For NaInSe2 (R-3m), we seek the pressure at which the density comes to 5.34 g/cm³ within 0.02 g/cm³, using PBE+D3 calculations in VASP 6.6.1. Calculations are available only at 0, 1, 2 and 4 GPa, so the answer must be chosen from these settings.

In the first run, at 0 GPa, the value obtained is 5.13 g/cm³. Because pressure raises the density, a value that is too low calls for a move to 1 GPa. That setting gives 5.24 g/cm³. A linear estimate places the target at about 1.9 GPa. At 2 GPa, the nearest available setting, the result is 5.35 g/cm³. This meets the target of 5.34 g/cm³ within the tolerance, and no further runs are needed.